Target: an electron affinity of 5.2 eV for HgSe (wurtzite), within 0.1 eV. The thickness of a film with (10-10) faces is varied, and each run is calculated with PBEsol in VASP 6.6.1. Results can be obtained for 3.8, 7.5, 11.3 and 15.1 Å, but not for intermediate or other settings.

We start at 11.3 Å and obtain 5.0 eV. Too low, and the direction is not yet known. A probe at 3.8 Å gives 4.5 eV. The result moved away from the target, so the next run is at 15.1 Å, on the other side, giving 5.2 eV. This is within tolerance of the target, 5.2 eV, and the search ends after three runs.